The aim was to find the pressure at which the shortest interatomic distance of SrCrO3 (cubic perovskite) reached 1.887 Å, within 0.001 Å. Calculations with PBEsol in the unnamed plane-wave code were used. Runs were possible only at -2, -1, 0, 0.3, 0.7, 1.5, 3, 5, 7.5 and 10 GPa.

The search started at 0 GPa, which gave 1.894 Å. The value so far was too high. Since pressure usually brings the atoms closer together, the next run used 5 GPa, which gave 1.876 Å.

A linear estimate from the last two runs put the target near 1.94 GPa. The run at 1.5 GPa, the closest setting available, gave 1.888 Å. As this lay within the tolerance, the search stopped here, having used three runs.